## Finding the pressure that gives a target volume per atom for CdSe (wurtzite)

For CdSe (wurtzite), I searched for the pressure that gives a volume per atom of 30.66 Å³ within 0.30 Å³, using PBE in the unnamed code. There are no runs outside -2, -1, 0, 0.9, 2.1, 4.5, 9, 15, 22.5 and 30 GPa, so intermediate settings cannot be checked.

A first run at 9 GPa yields 25.76 Å³. The value so far is too low. Since pressure lowers the volume per atom, the next setting to try is 0 GPa, which gives 29.75 Å³. From a linear estimate the target lies at about -2.05 GPa, so next is -2 GPa, the closest available. It gives 31.31 Å³. A straight line through the last two runs hits the target at about -1.17 GPa. The nearest available setting is -1 GPa, which gives 30.48 Å³. The target was 30.66 Å³, and this result is within the tolerance, which ends the search.

All runs described above, in the order they were made:

| pressure (GPa) | volume per atom (Å³) |
|---|---|
| 9 | 25.76 |
| 0 | 29.75 |
| -2 | 31.31 |
| -1 | 30.48 |